### Which biaxial strain in the (0001) plane gives Ge3Sn3N8 (R3) the wanted mean nearest-neighbour distance

At what biaxial strain in the (0001) plane does the mean nearest-neighbour distance of Ge3Sn3N8 (R3) reach 1.8998 Å, within 0.0005 Å? Calculations with PET-OMat-S in UPET answer this. Only -2.4, -1.6, -0.8 and 0 % can be used as settings.

The first calculation is done at −0.8 %. It gives 1.9037 Å. The last result was too high. The choice of the next setting follows from the fact that stretching a crystal usually moves its atoms apart. That setting is −1.6 %. It yields 1.9001 Å. That is within the allowed distance from 1.8998 Å. The search is complete.